Using GFN1-xTB in tblite 0.8.0, we look for the biaxial strain in the (001) plane that gives Ti4CN (I-4m2) a mean nearest-neighbour distance of 2.087 Å, within 0.002 Å. Calculations are available only at the following settings: -1, -0.5, 0, +0.5 and +1 %.

A first calculation at 0 % yields 2.096 Å. The value so far is too high. Since stretching a crystal usually moves its atoms apart, the next setting lies on the side that corrects this, and it is -0.5 %. It gives 2.086 Å. The run at -0.5 %, giving 2.086 Å, meets the target of 2.087 Å. In all, two runs were needed.